Searching crystals of space group Cm that contain selenium for a target maximum zone-centre phonon frequency without LO shift

Which of 13 crystals of space group Cm that contain selenium has a maximum zone-centre phonon frequency without LO shift of 332.30 cm⁻¹, to within 10.00 cm⁻¹? We calculate the maximum zone-centre phonon frequency without LO shift one candidate at a time with PET-OMat-S+D3(BJ) in UPET. Each candidate's mean atomic mass is available in advance, as listed below.

```
candidate     mean atomic mass (u)
Cd5SnSeS5                       77
HfPt2Se5S                      111
In3Sb3Te5Se4                   111
Mo2TeSe3                        93
ZnGaCuSe3                       73
Mo3TeSeS4                       69
Hf3Se5S                        107
ZrHf3SeS7                       78
Zn2Hg3Te4Se                    132
In8Te2Se3S3                     94
Hf2Se3S                        104
Hf2SnSe3S3                      90
Al4Se3S                         47
```

For crystals of space group Cm that contain selenium, earlier results suggest that as the mean atomic mass rises, the maximum zone-centre phonon frequency without LO shift tends to fall. That helps in choosing which candidate to try.

1. We start with Zn2Hg3Te4Se, which gives 185.71 cm⁻¹.
2. Since the value is too low, we move to Hf2SnSe3S3, which has a lower mean atomic mass (90 u). The result is 308.45 cm⁻¹.
3. From the last two results, a linear estimate suggests a mean atomic mass of about 82 u. We take ZrHf3SeS7, the nearest remaining crystal at 78 u, and get 336.74 cm⁻¹.

So this is the crystal that matches the target of 332.30 cm⁻¹, and the search ends.